This memo tracks a search on Ni4SiGe (P-6m2). The pressure is varied until the density is 8.60 g/cm³ within 0.02 g/cm³. All runs use PET-OMat-S in UPET. The run grid is fixed at 0, 3, 6, 9 and 12 GPa. Points between these settings cannot be run.

First run, at 0 GPa: 8.15 g/cm³. It is known that pressure raises the density. The value is too low, so 6 GPa is the next setting. It gives 8.39 g/cm³. A straight line through the last two runs reaches the target at about 11.2 GPa. The nearest available setting is 12 GPa. It gives 8.61 g/cm³. That meets the target of 8.60 g/cm³ within the tolerance. No further runs are needed.